## Screening crystals of space group I-4 that contain oxygen by minimum optical phonon frequency

Among 11 crystals of space group I-4 that contain oxygen, I looked for one with a minimum optical phonon frequency of 149.43 cm⁻¹, within 4.00 cm⁻¹, calculating one at a time with PET-MAD-S 1.6 in UPET.

For guidance I had the mean atomic mass of all candidates already, as in this table.

| candidate | mean atomic mass (u) |
|---|---|
| ZrHfGe2O8 | 45 |
| VAlSn2O8 | 37 |
| Sc2TaVO8 | 37 |
| SnSiO4 | 35 |
| LiAlGeO4 | 24 |
| SiGeO4 | 27 |
| HfGe2SnO8 | 48 |
| Ti2VAlO8 | 25 |
| BaCaW2O8 | 56 |
| BaW2PbO8 | 70 |
| TiCrBi2O8 | 54 |

For crystals of space group I-4 that contain oxygen, previous results suggest that the mean atomic mass and the minimum optical phonon frequency mostly move in opposite directions. Candidates with a higher mean atomic mass should therefore have a lower minimum optical phonon frequency, and I chose on that basis.

1. The first candidate was LiAlGeO4, and its minimum optical phonon frequency came out as 227.06 cm⁻¹.
2. Since the result was too high, I moved to a crystal with a higher mean atomic mass, ZrHfGe2O8 (45 u), and got 150.68 cm⁻¹.

This one fits, and the search ended after two runs.